## Identifying a crystal with the required formation energy from among crystals that contain aluminium

The task is to find which of 9 crystals that contain aluminium has a formation energy of -0.3562 eV/atom, to within 0.0600 eV/atom. The formation energy is calculated for one candidate at a time with PBEsol in the unnamed plane-wave code. The mean nearest-neighbour distance of each candidate is known from earlier calculations and is listed below.

```
candidate   structure  mean nearest-neighbour distance (Å)
Al3NiCu2        P-3m1                                2.501
AlGaO3            R-3                                1.883
TiAl2W         P4/mmm                                2.732
Al2GaInP4        Pmm2                                2.382
AlInSn4As2      P-6m2                                2.869
Sc2AlN3        P4/mmm                                2.121
Al4CuRu          I422                                2.542
TaAlN          P4/nmm                                2.298
Hf3Al3C5     P6_3/mmc                                2.121
```

The selection draws on earlier results for crystals that contain aluminium, in which a larger mean nearest-neighbour distance has mostly been accompanied by a higher formation energy.

The first calculation, for Hf3Al3C5, yields -0.6237 eV/atom. This is below the target, so a crystal with a larger mean nearest-neighbour distance was chosen next: TaAlN, whose mean nearest-neighbour distance is 2.298 Å. It gives -0.6841 eV/atom. TaAlN departs from the rule of thumb, its result lying further from the target, so the mean nearest-neighbour distance alone is an imperfect guide. Next comes Al2GaInP4, chosen for its larger mean nearest-neighbour distance of 2.382 Å because the last result was too low, and it yields -0.4334 eV/atom. From the last two results, a linear estimate puts the target at a mean nearest-neighbour distance of roughly 2.408 Å. Among those left, Al3NiCu2 is nearest with 2.501 Å. It yielded -0.3700 eV/atom. The result lies within tolerance of the target of -0.3562 eV/atom, so the search closes with this crystal.